Among 12 crystals of three elements, a crystal with a band gap of 5.210 eV (tolerance 0.200 eV) was sought. Each candidate was calculated in turn with PBE+rVV10L+U in VASP 6.6.1. All calculations used structures previously relaxed at the PBEsol level. The mean atomic mass of each candidate was already known and is listed below.

```
candidate         structure  mean atomic mass (u)
Au5Br2Cl3              Immm                   125
ZrSi3O8                  C2                    25
Na6MnCl8              Fm-3m                    32
Zn2TeSe                  P2                    84
WMoO6                  Pmm2                    47
FeSbO3                 P4mm                    45
Zn4SeS3               P-43m                    55
BaTiO3     cubic perovskite                    47
NbCrO4               I4_1md                    35
HfSi3O8                  C2                    33
ZnGeN2                 R-3m                    42
Cu5Br2Cl3              Immm                    58
```

The candidates were ordered using a trend found in earlier results for crystals of three elements: those with a higher mean atomic mass mostly had a smaller band gap.

1. Zn2TeSe was calculated first. Its band gap came out at 0.623 eV.
2. To bring the value up, a lower mean atomic mass was needed. ZrSi3O8, at 25 u, was calculated and returned 5.118 eV.

This crystal satisfied the criterion, and the search was closed.